The pressure at which NiSi (Pnma) reaches the wanted maximum zone-centre phonon frequency without LO shift

The question was at which pressure the maximum zone-centre phonon frequency without LO shift of NiSi (Pnma) reaches 457.7 cm⁻¹, to within 2.0 cm⁻¹. I've tried to answer it with PBEsol calculations in the unnamed code. Bear in mind that the only settings available for runs are 0, 5, 10, 15 and 20 GPa.

The first run, at 0 GPa, gave 410.0 cm⁻¹.

The first run used a setting at one end of the range, and its result was too low. That leaves only the settings on one side, so I tried 5 GPa next, which gave 422.7 cm⁻¹.

Drawing a straight line through the last two results gives about 18.8 GPa for the target. The closest setting I could use was 20 GPa, and there the result was 458.9 cm⁻¹.

That falls within the tolerance, so no further runs were needed.